In this part I wanted to find out at which biaxial strain in the (10-10) plane the volume per atom of SiGe (P-6m2) reaches 21.57 Å³, within 0.03 Å³. To answer this I ran calculations with PBE in VASP 6.6.1. Runs were possible only at -1.5, -1, -0.5 and 0 %, so I had to choose from these values.

For a starting point I chose 0 %. This gave 21.91 Å³.
The value so far was too high. Since stretching a crystal usually gives it more volume, I moved to −1 %, which gave 21.57 Å³.
That is close enough to the target of 21.57 Å³, and the search ended after two runs.